### Selection of a crystal with a given density from crystals of space group P-6m2 that contain nitrogen

Target: density of 6.23 g/cm³, tolerance 0.20 g/cm³. Candidates: 11 crystals of space group P-6m2 that contain nitrogen. Method: PBE. Program: VASP. Calculations are made one candidate at a time. Known values of mean atomic mass for all candidates:

```
candidate  mean atomic mass (u)
Zr5N                      78.35
Al3BN2                    19.96
ZrAl5N6                   25.85
CrCN                      26.00
MgGe5N                    57.35
Al7N                      25.36
Ga5N                      60.44
HfB3N                     44.99
B3N                       11.61
Hf3Si2N                  100.94
Sc2AlN2                   28.98
```

Earlier results for crystals of space group P-6m2 that contain nitrogen show that those with a higher mean atomic mass mostly have a higher density. This guides the choice of candidates.

Candidate 1: HfB3N. Calculated density: 4.92 g/cm³. To raise the result, Ga5N is chosen, whose mean atomic mass is higher (60.44 u). Its value is 6.16 g/cm³. This is the crystal that was looked for. No further candidates are examined.